### A target mean nearest-neighbour distance among crystals that contain nickel

The aim is to find, among 9 crystals that contain nickel, one whose mean nearest-neighbour distance comes to 2.43 Å, within 0.01 Å. I ran r2SCAN in the unnamed code for one candidate at a time. I already had the mean atomic mass of each candidate. The list follows.

| candidate | structure | mean atomic mass (u) |
|---|---|---|
| MnCo5Ni2 | I4/mmm | 58.4 |
| Ta3AlNi8 | R3m | 86.6 |
| NiIrSiGe | Pmm2 | 87.9 |
| NiPd3Si8 | Pm-3m | 50.2 |
| Ni2Pt2W | C2/m | 138.3 |
| NiSi2 | fluorite | 38.3 |
| NiPt3 | Cu3Au type | 161.0 |
| AlNi3 | Fm-3m | 50.8 |
| Ni3Cu3Se5S | P3m1 | 66.1 |

Among crystals that contain nickel, the earlier calculations mostly pair a higher mean atomic mass with a larger mean nearest-neighbour distance. I applied this rule only to crystals that contain nickel when choosing the next candidate. First I calculated Ni3Cu3Se5S and got 2.32 Å. Since the result was too low, the next candidate needed a higher mean atomic mass. I chose NiIrSiGe, with 87.9 u, and got 2.42 Å. The value is close enough to 2.43 Å, so this crystal is the one I wanted, found after two runs.